Tuning the density of AlGaO3 (R3c) by biaxial strain in the (0001) plane

This section determines, by SevenNet-l3i5 calculations in SevenNet, the biaxial strain in the (0001) plane that brings the density of AlGaO3 (R3c) to 4.881 g/cm³ within 0.010 g/cm³. Runs can be performed at 0, +1.2, +2.4 and +3.6 %, and at no other setting.

The first run, at 0 %, gives 5.125 g/cm³. Present result: too high. Relevant relation: stretching a crystal usually lowers its density. Next setting: +2.4 %. Result at +2.4 %: 4.957 g/cm³. Assuming a straight line through the last two results, the target lies near +3.5 %. The run is made at the closest available setting, +3.6 %, and gives 4.875 g/cm³. The result lies within the tolerance, so the search ends here.